The biaxial strain in the (001) plane at which the density of ZrTi3O8 (Immm) reaches 4.453 g/cm³, within 0.010 g/cm³, is determined from rigid-ion Morse calculations performed with LAMMPS. The search was confined to the discrete settings -1, 0, +1 and +2 %.

A value of 4.530 g/cm³ results from the initial calculation at 0 %. +2 % was tried next, because the value so far was too high and stretching a crystal usually lowers its density. It gave 4.391 g/cm³. Linear estimation based on the last two runs gives a setting of about +1.1 %. The run at +1 %, the closest available, results in 4.460 g/cm³. The tolerance is therefore satisfied, and the search was completed after three runs.